## Finding a crystal with a chosen effective hole mass among crystals that contain gallium

Which of 12 crystals that contain gallium has an effective hole mass of 0.095 mₑ, within 0.010 mₑ? To find out, I calculated the effective hole mass with PBE+D3 in CP2K for one candidate after another. Earlier calculations give the minimum direct gap for all candidates. I list them below.

| candidate | structure | minimum direct gap (eV) |
|---|---|---|
| GaS | P-6m2 | 1.34 |
| GaIn2P3 | Imm2 | 0.71 |
| GaN | wurtzite | 1.71 |
| Al3Ga4SbAs6 | I-4m2 | 0.61 |
| GaAl3As4 | I-42m | 1.44 |
| Ga3As2P | P3m1 | 0.53 |
| Ga2AsP | P-4m2 | 0.85 |
| Al3Ga2Sb4As | Imm2 | 0.57 |
| Ga2AsP | R3m | 0.77 |
| AlGaInAs3 | Cm | 0.40 |
| Ga4TeSe3 | P3m1 | 0.45 |
| Ga3AsP2 | P3m1 | 0.96 |

The choice of candidates follows earlier results for crystals that contain gallium: there, those whose minimum direct gap is larger mostly have an effective hole mass that is larger as well.

I calculated Ga3AsP2 first. The result was 0.148 mₑ.

Since the result was too high, the next candidate needed a smaller minimum direct gap. I chose GaIn2P3, with 0.71 eV, and got 0.134 mₑ.

That is too high, so I moved to a crystal with a smaller minimum direct gap: Al3Ga2Sb4As, at 0.57 eV. It gave 0.106 mₑ.

A straight line through the last two results puts the target at a minimum direct gap of about 0.52 eV. Of the candidates left, Ga3As2P comes nearest with 0.53 eV, and it gave 0.092 mₑ.

That is the crystal I was looking for: Ga3As2P, with 0.092 mₑ, found in four runs.